Aim: among 8 crystals of space group Pm, find one with a band gap of 0.49 eV (tolerance 0.04 eV). Each candidate is calculated in turn with WC, using PySCF. Structures were relaxed beforehand with PBEsol.

Known mean atomic mass for all candidates:

```json
[
  {"candidate": "Ga4SbAs2P", "mean atomic mass (u)": 72.68},
  {"candidate": "Al2GaIn2As3P2", "mean atomic mass (u)": 64.00},
  {"candidate": "ZnCd3Te2SeS", "mean atomic mass (u)": 96.11},
  {"candidate": "Ge4BiSb3Se10", "mean atomic mass (u)": 91.92},
  {"candidate": "Al2Ga2InAs3P2", "mean atomic mass (u)": 59.49},
  {"candidate": "GaAl3As4", "mean atomic mass (u)": 56.29},
  {"candidate": "Si2GeC", "mean atomic mass (u)": 35.20},
  {"candidate": "GaAl3N4", "mean atomic mass (u)": 25.84}
]
```

For crystals of space group Pm, a higher mean atomic mass has mostly gone with a smaller band gap in earlier results. This guides the choice here.

Started with Ge4BiSb3Se10. Its band gap comes out at 0.00 eV.

Too low, so next a crystal with a lower mean atomic mass: Ga4SbAs2P (mean atomic mass 72.68 u), which gives 0.00 eV.

Since the last result is too low, tried Al2GaIn2As3P2 (a lower mean atomic mass, 64.00 u) and got 0.67 eV.

Stopping the search here. Judging by the results and the rule behind the search, the wanted mean atomic mass should lie between 64.00 u and 72.68 u, and there is no untried candidate in that range. Closest so far is Al2GaIn2As3P2 at 0.67 eV, against a target of 0.49 eV.